Among 14 crystals that contain zirconium, we look for one with a formation energy of -0.7283 eV/atom, to within 0.0700 eV/atom. Each candidate is calculated in turn, with PET-MAD-S 1.6 in UPET 0.3.1. We start from known values. Earlier calculations give the following mean nearest-neighbour distances:

| candidate | mean nearest-neighbour distance (Å) |
|---|---|
| ZrTi7N4 (Amm2) | 2.0686 |
| Zr2SiGe (Pmn2_1) | 2.6339 |
| ZrWS2 (Pmm2) | 2.5158 |
| Zr3N2 (R-3c) | 2.2612 |
| ZrRu3N4 (C2/m) | 2.1360 |
| ZrHfN2F2 (P-4m2) | 2.2269 |
| ZrNb3Si4 (Pmm2) | 2.6089 |
| Ca3ZrHf2N6 (C2/m) | 2.2936 |
| ZrNb3Si4 (Pm) | 2.5104 |
| Zr4CN (Cmmm) | 2.2847 |
| Zr2PdSb3 (P-4m2) | 2.9167 |
| Zr3Mo3Bi2 (R32) | 2.7661 |
| Zr5TiN6 (C2/m) | 2.2439 |
| ZrHfGe2 (Pmmn) | 2.7393 |

We can use a trend from earlier results. For crystals that contain zirconium, the formation energy is mostly higher where the mean nearest-neighbour distance is larger.

We begin with Zr4CN, which gives -1.0935 eV/atom. Below the target, so we choose ZrNb3Si4 (Pm), whose mean nearest-neighbour distance of 2.5104 Å is larger, and obtain -0.7418 eV/atom. This is the crystal we were looking for, found after two runs.